This entry searches 12 crystals of the Cu3Au type that contain tin for a maximum zone-centre phonon frequency without LO shift of 133.26 cm⁻¹, within 4.00 cm⁻¹. Each candidate is calculated in turn with MACE-MPA-0 in MACE 0.3.16. Earlier calculations give the mean nearest-neighbour distance of each candidate. They are listed below.

```
candidate	mean nearest-neighbour distance (Å)
NaSn3	3.350
MgSn3	3.327
Pt3Sn	2.869
YSn3	3.340
Mg3Sn	3.168
Ti3Sn	2.942
AuSn3	3.283
LaSn3	3.394
Pd3Sn	2.869
GdSn3	3.340
InSn3	3.386
Ag3Sn	3.026
```

Within crystals of the Cu3Au type that contain tin, the maximum zone-centre phonon frequency without LO shift is mostly lower where the mean nearest-neighbour distance is larger. Earlier results show this trend. It guides which candidate comes next.

The first run is for MgSn3. Its maximum zone-centre phonon frequency without LO shift is 141.20 cm⁻¹. This is too high. A crystal with a larger mean nearest-neighbour distance is next: InSn3, with 3.386 Å. It gives 96.92 cm⁻¹. This is too low. A crystal with a smaller mean nearest-neighbour distance is next: YSn3, with 3.340 Å. It gives 132.17 cm⁻¹. That is close enough to 133.26 cm⁻¹. This crystal is the one looked for.